A target density of states near the Fermi level among crystals of space group Cmmm

Which of the 11 crystals of space group Cmmm has a density of states near the Fermi level of 0.71 states/eV per atom, within 0.02 states/eV per atom, is found by calculating candidates in turn with r2SCAN in the unnamed plane-wave code. The structures used here are those relaxed with PBEsol. For each candidate, the mean atomic mass is already available:

```
candidate	mean atomic mass (u)
TaNbO4	56
TiTaO4	49
TaNb3Ru4	108
VMnO4	28
FeNi2Pt	92
ZrHfV4Co4	71
CoNi2Pt	93
NbNF	42
ZrHfCo4Si4	62
Fe5Ni	56
Al5Co2Pt3	84
```

The choice is guided by earlier results for crystals of space group Cmmm: in these, a higher mean atomic mass mostly comes with a higher density of states near the Fermi level.

1. TaNbO4 is calculated first and gives 0.45 states/eV per atom.
2. Too low. Next is a crystal with a higher mean atomic mass, namely FeNi2Pt (92 u), which gives 0.72 states/eV per atom.

The tolerance is met, and the search ends with this crystal.